The question is which pressure brings the lattice parameter c of VCuCl2F (P2/m) to 6.697 Å, with a tolerance of 0.009 Å. It is answered with r2SCAN calculations in GPAW 26.7.0. Only the following settings can be computed: 0, 1.5, 3, 4.5 and 6 GPa.

Starting at 0 GPa, the result is 6.765 Å. So far the result is too high. It is known that pressure usually shortens the lattice parameters. This points to 3 GPa as the next setting, and it gives 6.650 Å. From a straight line through the two latest points, the target lies at about 1.8 GPa. At 1.5 GPa, the nearest setting, the result is 6.701 Å. The result lies close enough to the target of 6.697 Å, so no further run is needed.